**Gap between filled and empty levels across chlorine-doped crystals: a targeted search**

Aim: to find which of 8 chlorine-doped crystals has a gap between filled and empty levels of 1.2 eV, within 0.1 eV. The gap between filled and empty levels is calculated with HSE06 in the unnamed plane-wave code, one candidate at a time. The candidates and their distance to the site's neighbours, as obtained in earlier calculations, are set out below.

| candidate | crystal structure | defect | mean distance to neighbours (Å) |
|---|---|---|---|
| BeAg2SnSe4 | I-4 | Cl-doped, cell of 32 atoms | 2.00 |
| BaLa2PdO5 | P4/mbm | Cl-doped, cell of 36 atoms | 2.33 |
| CdGeP2 | I-42d | Cl-doped, cell of 32 atoms | 2.78 |
| CuPN2 | I-42d | Cl-doped, cell of 32 atoms | 2.16 |
| Ag2HgGeTe3S | Cm | Cl-doped, cell of 32 atoms | 2.91 |
| GaAgSe2 | I-42d | Cl-doped, cell of 32 atoms | 2.80 |
| Mg2GaCuSe4 | I-42m | Cl-doped, cell of 40 atoms | 2.72 |
| Sn3PbTe4 | Cmmm | Cl-doped, cell of 32 atoms | 3.23 |

Earlier results for chlorine-doped crystals show that those with a larger distance to the site's neighbours mostly have a smaller gap between filled and empty levels. This guides the choice of candidates. Candidate 1: Cl-doped GaAgSe2. Result: 0.0 eV. Since the value lies below the target, Cl-doped CuPN2 is chosen for its smaller distance to the site's neighbours of 2.16 Å. Its result is 1.9 eV. On a linear estimate the target corresponds to a distance to the site's neighbours of about 2.40 Å. Among those left, Cl-doped BaLa2PdO5 lies closest with 2.33 Å. Its result is 2.3 eV. The result for Cl-doped BaLa2PdO5 moved away from the target, contrary to the working rule, so the distance to the site's neighbours is not all that counts. The search continues. Since the value lies above the target, Cl-doped CdGeP2 is chosen for its larger distance to the site's neighbours of 2.78 Å. Its result is 1.2 eV. This crystal is therefore the one sought, and no further candidates are examined.